One at a time, candidates from 8 crystals that contain silver are calculated with r2SCAN in the unnamed plane-wave code until one shows a degree of spin polarisation near the Fermi level of 28.17 %, within 3.00 %. The table below lists the mean nearest-neighbour distance of each candidate, taken from calculations made earlier.

```
candidate,structure,mean nearest-neighbour distance (Å)
GdAg,CsCl type,3.161
NiAgO2,P6_3/mmc,1.982
MnAg,CsCl type,2.787
CrAg2O2,P-3m1,2.069
TmInAg2,Heusler,3.010
TiAg,I4_1/amd,2.879
MnCuAgSnSe4,I-4,2.476
TiCuAgW,P4mm,2.701
```

For crystals that contain silver, previous results indicate that the degree of spin polarisation near the Fermi level is mostly lower where the mean nearest-neighbour distance is larger. The search uses this to select candidates.

The calculation for the first candidate, MnCuAgSnSe4, yields 72.23 %.

Too high a result calls for a larger mean nearest-neighbour distance. The choice falls on TmInAg2, whose mean nearest-neighbour distance is 3.010 Å, and it gives 83.31 %.

The rule of thumb fails for TmInAg2, whose result lies further from the target. Other things besides the mean nearest-neighbour distance matter, and the search continues. To bring the value down, a crystal with a larger mean nearest-neighbour distance is needed. GdAg, with 3.161 Å, gives 26.68 %.

The value matches 28.17 % within the tolerance, so this is the crystal sought.